Calculations with UPET at the PET-OMAD-S level are applied to 13 crystals of space group P1 that contain phosphorus, one at a time, to find a crystal whose transverse speed of sound is 2.464 km/s within 0.020 km/s. Previous calculations have established the volume per atom for each candidate, and the table that follows gathers these results.

| candidate | volume per atom (Å³) |
|---|---|
| AlGa10SbP12 | 20.738 |
| Si5Ge7P16 | 19.984 |
| Al3GaIn8P12 | 23.595 |
| Ga4In2Sb3AsP2 | 26.249 |
| AlGaIn4P6 | 23.583 |
| Ga7Sb3As3P | 24.559 |
| In2CdSnAs3P | 27.394 |
| Al5GaIn6As2P10 | 23.142 |
| Cd2SiGeAs3P | 23.591 |
| AlGa3In8P12 | 23.570 |
| AlIn5AsP5 | 24.917 |
| Ta3Nb3P2N4 | 12.443 |
| AlGaIn8As4P6 | 25.353 |

Earlier results for crystals of space group P1 that contain phosphorus point to a common trend: where the volume per atom is larger, the transverse speed of sound is mostly lower. This relation guided the choice of candidates.

The first calculation, for Ga7Sb3As3P, returns 2.544 km/s.

Because the last value is too high, AlGaIn8As4P6 is chosen next for its larger volume per atom of 25.353 Å³, yielding 2.453 km/s.

This crystal is therefore the one that was sought, and the search ended there.